For Sc2PBr (P4/mmm), I searched for the pressure that gives a mean nearest-neighbour distance of 2.861 Å within 0.005 Å, using PBEsol in VASP. The setting can only take the values 0, 4, 8 and 12 GPa.

A first run at 4 GPa yields 2.822 Å.

Current result: too low. Pressure usually brings the atoms closer together, so the correction points one way, and 0 GPa is the next run. It gives 2.861 Å. This meets the target within the tolerance. Total: two runs.